## Setting the maximum zone-centre phonon frequency without LO shift of CdF2 (fluorite) by means of strain along [110] under uniaxial stress

Runs with PBEsol in Quantum ESPRESSO are used to find the strain along [110] under uniaxial stress at which CdF2 (fluorite) reaches a maximum zone-centre phonon frequency without LO shift of 307.37 cm⁻¹. A deviation of up to 0.50 cm⁻¹ is accepted. Calculations are available only at -4.5, -3, -1.5 and 0 %.

A first calculation at -4.5 % yields 309.65 cm⁻¹. A value that is too high came from the first run. That run used a setting at the end of the range. The remaining candidates all lie on one side. -3 % comes next. The result is 307.26 cm⁻¹. This is within the tolerance. The search ends here. Interpolation between the runs puts exactly 307.37 cm⁻¹ at about -3.07 %.